A crystal with the wanted shear modulus, picked from crystals of space group P-1

This search goes through 9 crystals of space group P-1 looking for a shear modulus of 146 GPa (tolerance 4 GPa). Each candidate is calculated on its own, using PBEsol in VASP. Below is the formation energy per candidate, as found in earlier calculations.

<table>
<tr><th>candidate</th><th>formation energy (eV/atom)</th></tr>
<tr><td>HfTiSn2O8</td><td>−2.54</td></tr>
<tr><td>CsKTl2O2</td><td>−0.99</td></tr>
<tr><td>ZrSi2GeO8</td><td>−2.62</td></tr>
<tr><td>Si2GeSnO8</td><td>−2.23</td></tr>
<tr><td>PdPtAs4</td><td>−0.31</td></tr>
<tr><td>HfSi2GeO8</td><td>−2.67</td></tr>
<tr><td>Ti2GeSnO8</td><td>−2.41</td></tr>
<tr><td>TiSi2GeO8</td><td>−2.60</td></tr>
<tr><td>SiGe2SnO8</td><td>−1.98</td></tr>
</table>

Earlier work on crystals of space group P-1 suggests a rule of thumb: where the formation energy is higher, the shear modulus is mostly lower. We follow it here.

Starting with Ti2GeSnO8: 108 GPa.

Below target. Next is ZrSi2GeO8, with a lower formation energy (−2.62 eV/atom). Result: 138 GPa.

That falls short. Trying a lower formation energy with HfSi2GeO8 (−2.67 eV/atom) gives 146 GPa.

That settles it: this is the crystal we were looking for.